**The surface energy of films that contain indium: a search for a wanted value**

Among 13 films that contain indium, we look for one whose surface energy is 1.6 J/m², to within 0.1 J/m². Each candidate is calculated separately with PET-MAD-S 1.6+D3(BJ), using UPET. Earlier calculations provide the mean nearest-neighbour distance of every candidate, which we collect here.

```
candidate          crystal structure    film  mean nearest-neighbour distance (Å)
Al2GaInN4(010)                    Cm   6.5 Å                                 1.87
GaIn3N4(11-20)                   R3m   8.6 Å                                 2.03
In3Sb2P(010)                    Imm2  13.4 Å                                 2.64
In5As3P2(11-20)                  R3m   4.3 Å                                 2.54
Al2InSb3(11-20)                 P3m1   9.0 Å                                 2.67
YScInN3(110)                    I4mm   7.1 Å                                 2.25
AlIn4Sb2P3(11-20)                R3m   8.6 Å                                 2.53
In5As2P3(11-20)                  R3m   4.2 Å                                 2.52
InAgS2(010)                   Pna2_1  12.3 Å                                 2.46
AlIn2Sb2As(11-20)               P3m1   9.0 Å                                 2.64
ScInN2(010)                   Pna2_1   3.5 Å                                 2.02
SrIn2P2(11-20)              P6_3/mmc   4.1 Å                                 2.58
Sc3AlInN5(010)                    Cm   4.5 Å                                 2.11
```

For films that contain indium, earlier results suggest a simple trend: the mean nearest-neighbour distance and the surface energy tend to move in opposite directions, so a larger mean nearest-neighbour distance mostly means a lower surface energy. We let this trend guide the search.

The calculation for SrIn2P2(11-20) comes first and gives 0.8 J/m². The result is below the target. We therefore choose a candidate with a smaller mean nearest-neighbour distance, namely Sc3AlInN5(010) at 2.11 Å, and obtain 1.4 J/m². A linear estimate gives a mean nearest-neighbour distance of about 1.95 Å. Among the remaining candidates, ScInN2(010) comes closest at 2.02 Å. It gives 1.6 J/m². This is close enough to the target, so we have found the crystal in question.